The elastic constant C33 of 12 crystals that contain tin is to be calculated with PBE in VASP, one candidate at a time, until one meets 83 GPa within 6 GPa. The table below gives the volume per atom of each candidate, taken from earlier calculations.

\begin{tabular}{lrr}
\hline
candidate & structure & volume per atom (Å³) \\
\hline
GeSnO4 & I-4m2 & 12.58 \\
SnPbSe2 & R-3m & 28.93 \\
Si6GeSn & R3m & 22.46 \\
CdSnSeS & P4/mmm & 24.31 \\
Sn2TeSe & R-3m & 30.22 \\
BaCaSn2O6 & P4/mmm & 14.04 \\
Na2Sn2O3 & R-3m & 18.81 \\
MgSnN2 & I-42d & 14.33 \\
PbSnS2 & R-3m & 26.05 \\
TaSn2BiO6 & R-3 & 15.27 \\
Ti2SnPbO6 & P4mm & 14.07 \\
Ag2Sn3 & P-3m1 & 25.26 \\
\hline
\end{tabular}

Among crystals that contain tin, a larger volume per atom has mostly gone with a lower elastic constant C33 in earlier results, which helped direct the search. Starting with MgSnN2, the calculated elastic constant C33 is 166 GPa. This is too high, so a crystal with a larger volume per atom comes next: Si6GeSn, whose volume per atom is 22.46 Å³. It gives 157 GPa. Since the result lies above the target, we turn to a crystal with a larger volume per atom, namely Sn2TeSe (30.22 Å³), which yields 67 GPa. A linear estimate from the last two results places the target near a volume per atom of 28.84 Å³, so we take SnPbSe2, the closest remaining candidate at 28.93 Å³, which yields 72 GPa. Following a linear estimate of about 26.09 Å³ for the volume per atom, we choose PbSnS2, the closest remaining candidate at 26.05 Å³, and obtain 80 GPa. This crystal therefore meets the target of 83 GPa, which completes the search after five runs.